Question: which of 10 films that contain tin has a surface energy of 1.17 J/m², within 0.06 J/m²? The surface energy is calculated with LDA in VASP, one candidate at a time.

Values of the mean nearest-neighbour distance from earlier calculations are given for each candidate in the table below.

| candidate | crystal structure | film | mean nearest-neighbour distance (Å) |
|---|---|---|---|
| Ag2PdSn(100) | Pmmn | 9.2 Å | 2.7397 |
| SnPbSb2(11-20) | R3m | 8.3 Å | 2.8863 |
| Ni3Sn(0001) | P6_3/mmc | 6.3 Å | 2.4996 |
| TiSnO4(100) | I-4m2 | 5.7 Å | 1.9033 |
| ZrHfNi2Sn2(11-20) | R3m | 6.4 Å | 2.5360 |
| SnO2(100) | I4_1/amd | 8.0 Å | 1.9980 |
| ZnSnSb2(110) | I-42d | 4.4 Å | 2.6265 |
| SnPbTe2(11-20) | R-3m | 4.5 Å | 2.9374 |
| PtSn2(111) | fluorite | 15.1 Å | 2.7471 |
| Cu3Sn(100) | Pmmn | 4.2 Å | 2.5493 |

Trend for films that contain tin from earlier results: larger mean nearest-neighbour distance, mostly lower surface energy. The search follows this trend.

Run 1: SnPbSb2(11-20), surface energy 0.42 J/m².

This is too low, so a crystal with a smaller mean nearest-neighbour distance is next: Ni3Sn(0001), with a mean nearest-neighbour distance of 2.4996 Å. It gives 1.81 J/m².

By a linear estimate, the target corresponds to a mean nearest-neighbour distance of roughly 2.6776 Å. Of those left, ZnSnSb2(110), at 2.6265 Å, is the closest and yields 0.55 J/m².

The straight line through the two latest results reaches the target near a mean nearest-neighbour distance of 2.5641 Å. The nearest candidate left is Cu3Sn(100), at 2.5493 Å, which gives 1.20 J/m².

With a deviation from 1.17 J/m² inside the tolerance, this crystal is the one sought.